Target: a volume per atom of 14.5 Å³, within 0.5 Å³, among 13 crystals that contain vanadium. Each candidate is calculated in turn using PBE in VASP. The mean atomic mass of each candidate is already known and is listed below.

\begin{tabular}{lrr}
\hline
candidate & structure & mean atomic mass (u) \\
\hline
MgV2GeO8 & Amm2 & 27 \\
CaVPt & Pbcm & 95 \\
Er4V4In7 & I4/mmm & 112 \\
VInHg2As4 & I-4 & 108 \\
TiVO4 & P2 & 27 \\
SmV6Ga4In2 & Immm & 74 \\
NbVCO & R3m & 43 \\
Nd2VB2 & Pnma & 72 \\
TaV2PO10 & Pm & 34 \\
V6Ru16AsP6 & Fm-3m & 75 \\
VInCu4 & P6\_3mc & 70 \\
LaV2AgO6 & P4/mmm & 44 \\
TiV3O8 & Immm & 27 \\
\hline
\end{tabular}

For crystals that contain vanadium, earlier data link a higher mean atomic mass to a larger volume per atom in most cases, and this steers the selection. First comes MgV2GeO8. Its volume per atom is 11.8 Å³. The result falls short, so a higher mean atomic mass is tried: NbVCO, at 43 u, gives 10.6 Å³. NbVCO runs against the expected trend and moves away from the target. Other factors besides the mean atomic mass play a part. The search continues. As the value is below the target, VInCu4 is chosen next for its higher mean atomic mass of 70 u. It yields 14.2 Å³. The search ends with this crystal, which meets the target after three runs.